Using MACE at the MACE-MPA-0 level, we search for the pressure at which NaTaO3 (cubic perovskite) attains a mean nearest-neighbour distance of 2.119 Å, to within 0.005 Å. The search is restricted to the discrete settings 0, 4, 8 and 16 GPa.

The search begins at 0 GPa, where the value is 2.157 Å. The result to date is too high. It is established that pressure usually brings the atoms closer together, so the search continues with 8 GPa, for which a value of 2.128 Å is obtained.

Although the last step approached the target, it fell short, so a run further on, at 16 GPa, is made. This yields 2.104 Å. No admissible setting is found: 8 GPa and 16 GPa are neighbouring settings whose results bracket 2.119 Å, but neither lies within the tolerance. The nearest result, 2.128 Å, is obtained with 8 GPa, and a straight line between the two results reaches the target at about 11.0 GPa.

All calculations are summarised in the following table, in chronological order.

```
pressure (GPa),mean nearest-neighbour distance (Å)
0,2.157
8,2.128
16,2.104
```